Which of these 12 silver-doped crystals that contain oxygen has a change in volume per atom of 2.8 %, within 0.1 %? We calculate the change in volume per atom one candidate at a time, using PBEsol in VASP. The candidates and their distance to the site's neighbours, as found in earlier calculations, are as follows.

| candidate | crystal structure | defect | mean distance to neighbours (Å) |
|---|---|---|---|
| BaLaCuBO5 | P4bm | Ag-doped, cell of 36 atoms | 2.081 |
| Ba6Ni5O15 | R32 | Ag-doped, cell of 26 atoms | 2.144 |
| MgMoO4 | P2/c | Ag-doped, cell of 24 atoms | 2.198 |
| MnN2O6 | Pa-3 | Ag-doped, cell of 36 atoms | 2.414 |
| Mg2Zn3CdO6 | P3m1 | Ag-doped, cell of 36 atoms | 2.237 |
| MgCr2O4 | I4_1/amd | Ag-doped, cell of 28 atoms | 2.130 |
| MgZnGeSnO6 | R3 | Ag-doped, cell of 40 atoms | 2.248 |
| Mg3Al2O6 | R3m | Ag-doped, cell of 44 atoms | 2.145 |
| AlCuO2 | P6_3/mmc | Ag-doped, cell of 32 atoms | 2.005 |
| SnSiO4 | Cmmm | Ag-doped, cell of 24 atoms | 2.072 |
| TiSnO3 | P4mm | Ag-doped, cell of 30 atoms | 2.537 |
| MnO | R-3m | Ag-doped, −3.6% biaxial strain in the (0001) plane, cell of 28 atoms | 2.418 |

Guide for the choice: among silver-doped crystals that contain oxygen, a larger distance to the site's neighbours has mostly come with a smaller change in volume per atom in earlier results.

1. The first run is on Ag-doped Ba6Ni5O15. It gives 3.6 %.
2. Too high. Next is a crystal with a larger distance to the site's neighbours: Ag-doped MgMoO4, at 2.198 Å. It gives 2.8 %.

This crystal fits the target 2.8 %. The search ends here, after two runs.